**How I found the biaxial strain in the (10-10) plane for a chosen minimum direct gap in GaN (wurtzite)**

The question is at which biaxial strain in the (10-10) plane the minimum direct gap of GaN (wurtzite) reaches 2.559 eV, within 0.030 eV. I answered it with HSE06@PBE calculations in GPAW 26.7.0. The crystal structures come from a prior PBE relaxation. Keep in mind that I can only compute at 0, +0.8, +1.6 and +2.4 %.

First I tried 0 %. That gives 2.919 eV. With the first run placed at one end of the range of settings and its result too high, all remaining candidates lie on a single side. Among them, +1.6 % comes next, and it gives 2.626 eV. The change was in the right direction, just too small, so the next run was at +2.4 %, which gives 2.476 eV. The target of 2.559 eV lies between the results for +1.6 % and +2.4 %, which are neighbouring settings, but neither result is within the tolerance. The closer one is +1.6 %, with 2.626 eV. A straight line between the two results reaches the target at about +1.96 %.